**Finding a crystal with a given work function among sheets that contain chromium**

Which of 12 sheets that contain chromium has a work function of 5.394 eV, within 0.090 eV? The work function is calculated for one candidate at a time, with PBEsol in VASP 6.6.1. We already have the mean nearest-neighbour distance of each candidate from earlier calculations. They are listed below.

```
candidate,mean nearest-neighbour distance (Å)
CrAsS4,2.2319
CrWPb2Te6,2.7620
CrRuCl6,2.3270
CrSe2,2.4536
Nb2CrS6,2.3713
CrPbTe3,2.7577
TaCrSe4,2.4952
CrWSn2Te6,2.7388
Cr2FeNiO8,1.8754
CrTe2,2.6615
CrFeO4,1.8810
CrNiBr6,2.4314
```

We choose by mean nearest-neighbour distance. For sheets that contain chromium, a larger mean nearest-neighbour distance has mostly gone with a smaller work function.

1. CrNiBr6 is calculated first. Its work function is 5.988 eV.
2. That is too high. So a crystal with a larger mean nearest-neighbour distance is next: CrTe2, with 2.6615 Å. It gives 5.068 eV.
3. The last two results give a straight line. The target lies at a mean nearest-neighbour distance of about 2.5800 Å. Of the candidates left, TaCrSe4 is closest (2.4952 Å). It gives 5.054 eV.
4. TaCrSe4 went the wrong way, against the rule of thumb. The mean nearest-neighbour distance alone does not decide the result. We continue. I need a higher value, so I go to a crystal with a smaller mean nearest-neighbour distance. For CrSe2, with 2.4536 Å, I get 5.395 eV.

This is the crystal we were looking for.